We want the strain along the line at right angles to a shortest lattice vector under uniaxial stress that brings the mean nearest-neighbour distance of Sn3PbO4 (single layer) to 2.213 Å, with a tolerance of 0.001 Å. To find it, we run calculations with PET-MAD-S 1.6 in UPET 0.3.1 at several settings. For this exercise, a calculation can be done at -1.6, -0.8, 0, +0.8 and +1.6 %, but not in between or beyond these values.

Our first try is at 0 %, and it comes out at 2.221 Å. The current value is too high, and stretching a crystal usually moves its atoms apart. Both together point to −0.8 % as the next setting. Running it gives 2.217 Å. Drawing a straight line through the last two points, we expect the target near −1.60 %. We run the closest setting, −1.6 %, and get 2.214 Å. This is within the tolerance, so the search ends here.